Using SevenNet-0 in SevenNet, I calculate the bulk modulus of one candidate at a time, looking among 11 crystals that contain lead for a value of 61.02 GPa within 5.00 GPa. Earlier calculations give the volume per atom of each candidate:

| candidate | structure | volume per atom (Å³) |
|---|---|---|
| Sc4AgPb | P-6m2 | 23.0 |
| CaPbB4C4 | I422 | 11.6 |
| BaSrPb2O6 | Cmmm | 16.0 |
| Rb2PbSeSO6 | R-3m | 19.2 |
| FePb3S4 | Cmmm | 23.8 |
| CsLaPb2O6 | P4/mmm | 16.2 |
| TlPbBr3 | Pnma | 35.9 |
| TaAlPb2O6 | Fm-3m | 12.4 |
| Pb6S5O | C2/m | 26.1 |
| PbBi | P4/mmm | 32.0 |
| BaHf2PbO6 | Pmm2 | 14.7 |

Among crystals that contain lead, a larger volume per atom has mostly gone with a lower bulk modulus in earlier results. This guides which candidate I try next.

Starting with Sc4AgPb, I obtain 70.03 GPa.

That is too high, so I turn to a crystal with a larger volume per atom: FePb3S4, at 23.8 Å³. It gives 57.63 GPa.

That puts it within the tolerance of the target, so this is the crystal sought, found after two runs.